Task: find the biaxial strain in the (001) plane at which CdSnO3 (C2/m) has a volume per atom of 13.448 Å³ (tolerance 0.010 Å³). Method: LDA, in VASP. Given: calculations can be carried out at -2, -1, 0, +1 and +2 % and at no intermediate or further setting.

At 0 %, the first run gives 13.500 Å³. It is known that stretching a crystal usually gives it more volume. With the value too high, the search moves to -2 %, which gives 13.394 Å³. Estimate (straight line, last two runs): -1.0 %. Available setting closest to it: -1 %, with 13.445 Å³. This is within the tolerance, and the search ends.